Which of 10 crystals of three elements has a density of 5.59 g/cm³, within 0.30 g/cm³? The density is calculated for one candidate at a time, with PBE in GPAW.

For all candidates, the mean atomic mass is known in advance:

```
candidate             mean atomic mass (u)
Cu2AuSn (Heusler)                    110.7
Pb3TeSe2 (Immm)                      151.2
TiNbGe2 (Pmm2)                        71.5
Al4NiCu (P4/mmm)                      38.4
CdZnS2 (Pmc2_1)                       60.5
Li2CuS2 (I-4)                         28.3
ZnCd2S3 (Imm2)                        64.4
HfWSi (half-Heusler)                 130.1
SrSnO3 (P3m1)                         50.9
TiCuRu2 (P4/mmm)                      78.4
```

For crystals of three elements, earlier results indicate that a higher mean atomic mass mostly goes with a higher density, and the choice of candidates is guided by this.

The calculation for CdZnS2, the first candidate, yields 4.39 g/cm³.

This is too low, so a crystal with a higher mean atomic mass is chosen next: TiCuRu2, with a mean atomic mass of 78.4 u. It gives 9.49 g/cm³.

A linear estimate from the last two results suggests a mean atomic mass of about 64.7 u. The closest remaining candidate is ZnCd2S3, at 64.4 u, which yields 4.49 g/cm³.

According to a straight line through the last two points, the target lies at a mean atomic mass of about 67.5 u. The remaining candidate closest to this is TiNbGe2 (71.5 u), giving 7.12 g/cm³.

In total, four runs were carried out. Their results, like the rule used to choose candidates, indicate that the wanted crystal should have a mean atomic mass between 64.4 u and 71.5 u. Since no untried candidate lies within these bounds, the search stops at this point. The nearest value obtained was 4.49 g/cm³, for ZnCd2S3.